Search among crystals that contain ruthenium for a wanted density of states near the Fermi level

One candidate at a time, the density of states near the Fermi level is calculated with PW91 in VASP 6.6.1 until one of 8 crystals that contain ruthenium gives 0.921 states/eV per atom within 0.020 states/eV per atom. Before these calculations, each structure was relaxed with PBEsol.

The table gives the known mean atomic mass of each candidate.

| candidate | structure | mean atomic mass (u) |
|---|---|---|
| NiRuSi4 | P4/mmm | 45.35 |
| Sr2RuO4 | I4/mmm | 48.62 |
| RhRu | R-3m | 101.99 |
| AlCuRu2 | Pmn2_1 | 73.17 |
| KLaRu2O6 | P4/mmm | 47.61 |
| Mg3RuC4 | Immm | 27.75 |
| CuAgRu | P3m1 | 90.83 |
| BaSrRu2O6 | Amm2 | 52.31 |

Earlier results for crystals that contain ruthenium show that a higher mean atomic mass mostly goes with a higher density of states near the Fermi level. This guides the choice of the next candidate.

1. The first candidate, Mg3RuC4, gives 0.382 states/eV per atom.
2. Being below the target, this result points to a crystal with a higher mean atomic mass. AlCuRu2, whose mean atomic mass is 73.17 u, gives 0.936 states/eV per atom.

This crystal is the one sought. Search complete.